My aim was to find the biaxial strain in the (100) plane for which the density of Ta3Nb2VN6 (Pm) comes to 11.667 g/cm³ with an accuracy of 0.020 g/cm³. I did this with PET-OMat-S in UPET 0.3.1. I could only run the calculations at -3, -2, -1 and 0 %.

I began with a run at -2 %, which gave 11.517 g/cm³. The value so far was too low. Since stretching a crystal usually lowers its density, I moved to -3 %, which gave 11.668 g/cm³. The result is within the tolerance, which ended the search after two runs. From an interpolation between the runs, 11.667 g/cm³ itself would be reached at about -2.99 %.